Using PBEsol in Quantum ESPRESSO 7.5, we look for the pressure that brings the entropy at 298 K of Mg (hcp) to 31.12 J/(K·mol of atoms), within 0.08 J/(K·mol of atoms). We can run calculations at 0, 0.5, 1 and 2 GPa and at no other settings.

A first calculation at 0 GPa yields 31.53 J/(K·mol of atoms). The first run used the setting at one end of the range, and its value came out too high. That leaves only the settings on one side, so 1 GPa is tried next. It gives 30.66 J/(K·mol of atoms). On a straight line through the two most recent points, the target would be met at about 0.47 GPa. The closest available setting, 0.5 GPa, gives 31.08 J/(K·mol of atoms). This meets the target of 31.12 J/(K·mol of atoms) within the tolerance, so no further runs are needed.